Target electronic permittivity for CuAg2C3S3N3 (Cm): scan of biaxial strain in the (001) plane

Which biaxial strain in the (001) plane gives CuAg2C3S3N3 (Cm) an electronic permittivity of 4.02 within 0.01? Runs with PBEsol in the unnamed plane-wave code answer this. Runs are possible only at 0, +1.2, +2.4 and +3.6 %.

At 0 %: 4.20. With the value from the extreme setting too high, the search moves inward to +1.2 %, which gives 4.13.

By a straight line through the last two runs, the target lies at about +3.1 %. Run at +3.6 %, the nearest available: 4.02. The search is complete after three runs, as this result lies within tolerance.

The runs described above, in order:

```
strain (%)  electronic relative permittivity
0                                       4.20
1.2                                     4.13
3.6                                     4.02
```